**Going through crystals of four elements to match a minimum optical phonon frequency**

The goal is to find, among 11 crystals of four elements, one with a minimum optical phonon frequency of 25.6 cm⁻¹ to within 5.0 cm⁻¹. We compute the minimum optical phonon frequency candidate by candidate, using PET-OMat-S in UPET 0.3.1. So we start from what earlier calculations give for the bulk modulus of each candidate:

```
candidate           bulk modulus (GPa)
Hf5NbCN5 (P3m1)                  254.6
Hf6AlBSb (P-6)                   121.0
SrTiBePb2 (P4/nmm)                50.1
MgCdHg3Se5 (Imm2)                 42.6
MnCoC2O6 (R-3)                   103.7
Co2NiSiGe (P-6m2)                181.9
MnFe2Ni8Pd (P4mm)                143.1
HfTaSi3Ge (Cm)                   136.2
AlGaB2N4 (Pm)                    233.9
Ga6Sb3As2P (P3m1)                 51.5
V2CoNi2Si4 (P3m1)                156.0
```

Going by earlier results for crystals of four elements, those whose bulk modulus is higher mostly have a minimum optical phonon frequency that is higher. That steers the next pick.

1. Starting with Hf5NbCN5, we get a minimum optical phonon frequency of 66.5 cm⁻¹.
2. The result exceeds the target, and the search turns to a lower bulk modulus. The choice is Co2NiSiGe, at 181.9 GPa, which yields 92.7 cm⁻¹.
3. Here the rule of thumb fails, since Co2NiSiGe ends up further from the target, so something besides the bulk modulus plays a part. Since the value is too high, the search moves to a lower bulk modulus. MnCoC2O6, with 103.7 GPa, gives 169.0 cm⁻¹.
4. That didn't go as expected. With MnCoC2O6 we landed further from the target, so clearly the bulk modulus isn't all that matters. To bring the value down, we move to a lower bulk modulus and take MgCdHg3Se5, at 42.6 GPa. The calculation gives 22.7 cm⁻¹.

This is the crystal that meets 25.6 cm⁻¹, and we stop.